**Selecting a crystal from the crystals of space group F-43m by its longitudinal speed of sound**

To find a crystal among 11 crystals of space group F-43m with a longitudinal speed of sound of 3.6 km/s (within 0.3 km/s), candidates were calculated one after another at the PBEsol level using Quantum ESPRESSO. The following table collects the volumes per atom of the candidates, which are known from earlier calculations.

```
candidate   volume per atom (Å³)
Li2CuGe                     12.7
TiSi4GeN8                    9.0
Be5Pt                        8.7
SnSiO4                      22.4
CsRbPtI6                    39.0
Li2AlAg                     15.1
BaSrNbAlO6                  12.2
Li2GaRh                     12.9
Li2CuPb                     16.0
TiSi5N8                      8.7
Li2CuSn                     15.0
```

Since earlier results for crystals of space group F-43m show that a larger volume per atom mostly goes with a lower longitudinal speed of sound, the candidates are chosen with this in mind.

1. A first calculation for Li2CuGe gives 5.2 km/s.
2. Being too high, this led us to a candidate with a larger volume per atom, namely Li2CuPb (16.0 Å³), for which the calculation gives 3.5 km/s.

Since this lies within the tolerance, this crystal is the one that was looked for, and two runs were needed in all.